**Finding the right pressure for the minimum direct gap of MgS (rock salt)**

We looked for the pressure that brings the minimum direct gap of MgS (rock salt) to 4.2 eV, with a tolerance of 0.1 eV, using PBEsol in SIESTA. Our choice was restricted to the settings we could actually run, which were 0, 2.5, 5 and 10 GPa.

We started at 0 GPa and got 3.7 eV. The value from the first run, at the extreme setting, was too low. With only one direction left to go, we moved on to 5 GPa. This run gave 4.2 eV. This is close enough to 4.2 eV, and we are done after two runs.